### Share of O replaced by S required for a target lattice parameter c in CaZnO2 (Pmmn)

The target is a lattice parameter c of 7.30 Å for CaZnO2 (Pmmn), within 0.06 Å, and the setting to be found is the share of O replaced by S. All runs use PBEsol in VASP. Calculations can be run only at the following settings: 0, 25, 75 and 100 %.

Starting at 100 %, the calculation gives 7.48 Å.

The starting setting sat at the edge of what is available, and the value it produced is too high. That leaves only settings on one side. Running 75 % next gives 7.30 Å.

The value falls within the tolerance of the target, which completes the search in two runs.